Calculations with MACE-MPA-0+D3(BJ), run in MACE, are used here to find the pressure that brings the lattice parameter a of MgZn2SnO4 (P-42m) to 4.82 Å within 0.01 Å. The calculations can only be run at a fixed set of settings: 0, 4, 8 and 12 GPa.

The search opens at 12 GPa, with a result of 4.68 Å. It is well established that pressure usually shortens the lattice parameters. Given that the current value is too low, 8 GPa is the natural next choice, and it yields 4.72 Å. By a linear estimate from the last two runs, the target lies near −2.0 GPa. The run at 0 GPa, the nearest setting available, gives 4.82 Å. That meets the target within the tolerance, so no further runs are needed.

All the runs mentioned so far appear in the table below, listed in the order in which they were made.

```
pressure (GPa)  a (Å)
12               4.68
8                4.72
0                4.82
```